Strain along the line at right angles to a shortest lattice vector under uniaxial stress as a route to a target minimum direct gap in GaTe (single layer)

This search looks for the strain along the line at right angles to a shortest lattice vector under uniaxial stress at which the minimum direct gap of GaTe (single layer) equals 1.40 eV, to within 0.02 eV. All runs are done with PBEsol in VASP 6.6.1. Only 0, +1, +2 and +4 % are possible as settings for the runs.

The search starts at +4 %. The result is 1.64 eV. The first run used a setting at one end of the range, and its result was too high. Only settings on one side of it remain. The next run uses +1 % and gives 1.45 eV. A straight line through the last two points crosses the target at about +0.2 %. Of the available settings, 0 % is nearest. It gives 1.37 eV. The search ends without a match. Between 0 % and +1 %, two adjacent settings, the result passes 1.40 eV, yet neither lands within the tolerance. 0 % comes closest, giving 1.37 eV. Interpolating linearly between them gives a setting of about +0.4 %.